## Matching a required heat capacity at 300 K among crystals of space group R3m that contain phosphorus

The search is for a crystal among 11 crystals of space group R3m that contain phosphorus whose heat capacity at 300 K is 20.49 J/(K·mol of atoms), within 0.10 J/(K·mol of atoms). Candidates are calculated one at a time with PBEsol in VASP. Below, each candidate is listed with its mean atomic mass, which is already known.

<table>
<tr><th>candidate</th><th>mean atomic mass (u)</th></tr>
<tr><td>GaInP2</td><td>61.6</td></tr>
<tr><td>In2AsP</td><td>83.9</td></tr>
<tr><td>Al4AsP3</td><td>34.5</td></tr>
<tr><td>Al4Sb3P</td><td>63.0</td></tr>
<tr><td>InBP2</td><td>46.9</td></tr>
<tr><td>InBPN</td><td>42.7</td></tr>
<tr><td>GaInAsP</td><td>72.6</td></tr>
<tr><td>Al3InP4</td><td>40.0</td></tr>
<tr><td>ScGaAsP</td><td>55.1</td></tr>
<tr><td>In2PN</td><td>68.7</td></tr>
<tr><td>Al2SbP</td><td>51.7</td></tr>
</table>

The choice of candidates rests on earlier results for crystals of space group R3m that contain phosphorus: in these, a higher mean atomic mass usually comes with a higher heat capacity at 300 K.

1. Al4Sb3P is taken first, with a result of 22.45 J/(K·mol of atoms).
2. Too high a result calls for a lower mean atomic mass. The choice falls on InBPN, whose mean atomic mass is 42.7 u, and it gives 17.65 J/(K·mol of atoms).
3. By a linear estimate, a mean atomic mass of about 54.7 u should meet the target. Among the remaining crystals, ScGaAsP lies nearest with 55.1 u. Its result is 22.84 J/(K·mol of atoms).
4. The last two results, joined by a straight line, point to a mean atomic mass of about 49.5 u. The next candidate is Al2SbP, whose mean atomic mass of 51.7 u comes closest, and it gives 21.97 J/(K·mol of atoms).
5. A straight line through the last two results suggests a mean atomic mass near 45.9 u. InBP2, at 46.9 u, is the nearest remaining candidate and yields 20.55 J/(K·mol of atoms).

With this result the search is complete after five runs, and this crystal is the one sought.